At which biaxial strain in the (11-20) plane does the volume per atom of SiGe4Sn (P3m1) reach 24.931 Å³, within 0.040 Å³? Calculations with PBE in the unnamed plane-wave code answer this. We can compute the crystal only at -2.25, -1.5, -0.75 and 0 %.

The search opens at 0 % with a result of 25.220 Å³.

The current value is too high. It is known that stretching a crystal usually gives it more volume, so the search shifts to -0.75 % and finds 24.956 Å³. This result lies close enough to the target of 24.931 Å³, and the search ends after two runs.